### The band gap of TlBiS2 (R-3m) as a function of uniaxial strain along z

At which uniaxial strain along z does the band gap of TlBiS2 (R-3m) reach 0.69 eV, within 0.01 eV? We answered this with calculations using PBE in the unnamed code. Calculations are available only at 0, +0.6, +1.2, +1.8, +2.4 and +3 %, so the answer is limited to these settings.

The search began at 0 %, where the value is 0.50 eV. With the first run at an extreme setting giving too low a value, there was only one way to go, and +0.6 % was run next, giving 0.54 eV. The last two runs, joined by a straight line, suggest roughly +2.85 %, and the nearest setting we could use, +3 %, yields 0.69 eV. The result falls within the tolerance, so no further runs are needed. In total the search took three runs.